This section seeks, among 9 crystals that contain zinc, a crystal whose band gap equals 2.134 eV to within 0.080 eV, with each candidate calculated in turn using HSE06@PBE as implemented in GPAW. Structural relaxation had been performed earlier with PBEsol, and the resulting crystal structures were used as they were. Already known for each candidate is the mean atomic mass, which the following table lists.

| candidate | mean atomic mass (u) |
|---|---|
| ZnCdSnO4 (Pmc2_1) | 51.5 |
| MgZn4O5 (I-4) | 36.6 |
| MgZn2O3 (P6_3mc) | 33.8 |
| Zn5CdTe5Se (P3m1) | 96.4 |
| CaZn2CdO4 (Pm) | 43.4 |
| MgZn2Cd3O6 (C2) | 49.0 |
| MgZnO2 (P-3m1) | 30.4 |
| ZnSiO3 (R3c) | 28.3 |
| Zn2Be2Te3S (Cm) | 70.5 |

Earlier results for crystals that contain zinc show that those with a higher mean atomic mass mostly have a smaller band gap, and this trend guides the choice of candidates.

The search begins with MgZnO2, whose band gap comes out as 3.754 eV. The result is too high, so a candidate with a higher mean atomic mass is needed, and ZnCdSnO4, at 51.5 u, gives 2.394 eV. Because the value exceeds the target, Zn2Be2Te3S is tried next, since its mean atomic mass of 70.5 u is higher. It returns 2.123 eV. This crystal is therefore the one that was sought, and the search ends here.